## On the strain along [001] under uniaxial stress required for a given mean nearest-neighbour distance in Zn2Al3GaO8 (Cm)

The question addressed here is what strain along [001] under uniaxial stress gives Zn2Al3GaO8 (Cm) a mean nearest-neighbour distance of 1.910 Å, allowing a deviation of 0.001 Å. It is answered by calculations with SevenNet-l3i5 in SevenNet. Results can be obtained at -3, -2, -1 and 0 %, but not at intermediate or further settings.

At 0 %, the initial calculation yields 1.922 Å. The result up to this point is too high. Given that stretching a crystal usually moves its atoms apart, the setting −1 % is taken next, and it gives 1.916 Å.

The last two runs, joined by a straight line, point to approximately −2.0 %. At −2 %, the closest available setting, the value is 1.909 Å. As this lies within the tolerance around the target value, 1.910 Å, the search stops here after three runs.